Determination of the strain along [100] under uniaxial stress at which Na2NiO2 (Immm) attains a specified volume per atom

A value of the strain along [100] under uniaxial stress is sought for which Na2NiO2 (Immm) has a volume per atom of 12.266 Å³, within 0.010 Å³. The volume per atom is calculated with PET-MAD-S 1.6 using UPET 0.3.1. No settings other than 0, +1, +2 and +3 % are available for runs.

A first calculation is made at 0 %, with the result 12.182 Å³.

So far the value is too low. It is known that stretching a crystal usually gives it more volume, and the search is therefore moved to +1 %, where 12.264 Å³ results. The result agrees with the target, 12.266 Å³, to within the tolerance. The search is therefore stopped.